Which of these 8 crystals of the CsCl type that contain cobalt reaches a maximum atomic spin moment of 0.85 μB within 0.03 μB? Running them in turn with PBE in SIESTA 5.4.2.

Earlier calculations give the density of states near the Fermi level of each candidate. They are listed below.

```
candidate	DOS within 0.2 eV of the Fermi level (states/eV per atom)
TaCo	0.7
NbCo	0.7
CoGe	0.6
CoPt	1.7
CoRu	1.8
ZrCo	0.9
AlCo	0.4
HfCo	0.9
```

We pick using a trend seen before in crystals of the CsCl type that contain cobalt. Those with a higher density of states near the Fermi level mostly have a larger maximum atomic spin moment. The trend is not assumed beyond crystals of the CsCl type that contain cobalt.

Began with TaCo, which gives 1.46 μB. Too high. Next comes AlCo, whose density of states near the Fermi level is lower at 0.4 states/eV per atom. Its result is 0.00 μB. From the last two results, a straight line points to a density of states near the Fermi level of about 0.6 states/eV per atom. Ran CoGe (0.6 states/eV per atom): 0.84 μB. That matches the target of 0.85 μB. This is the crystal we looked for.